## Finding a wanted Fermi velocity among crystals of the Cu3Au type

Using LDA in FLEUR, the Fermi velocity is calculated for candidates from a set of 10 crystals of the Cu3Au type, one after another, until one reaches 1.640 ×10⁵ m/s within 0.100 ×10⁵ m/s. All structures had first been relaxed using r2SCAN, and these calculations start from the relaxed geometries.

The table lists each candidate together with its mean atomic mass, which is already known.

```
candidate  mean atomic mass (u)
TaW3                      183.1
AlPd3                      86.6
HfRh3                     121.8
Ni3Si                      51.0
AlPt3                     153.1
Ti3Cu                      51.8
PtRh3                     126.0
FePd3                      93.8
TaCo3                      89.4
Fe3Pt                      90.7
```

For crystals of the Cu3Au type, earlier results show a general trend: where the mean atomic mass is higher, the Fermi velocity is mostly higher. This trend guides the choice. The calculation for Ni3Si, the first candidate, gives 1.494 ×10⁵ m/s. This is too low, so the next candidate should have a higher mean atomic mass: AlPd3, with 86.6 u. It gives 3.461 ×10⁵ m/s. Drawing a straight line through the two most recent results points to a mean atomic mass near 53.6 u. Among the crystals left, Ti3Cu, at 51.8 u, is nearest, and its result is 1.641 ×10⁵ m/s. This is close enough to the target of 1.640 ×10⁵ m/s, and the search among the crystals ends here.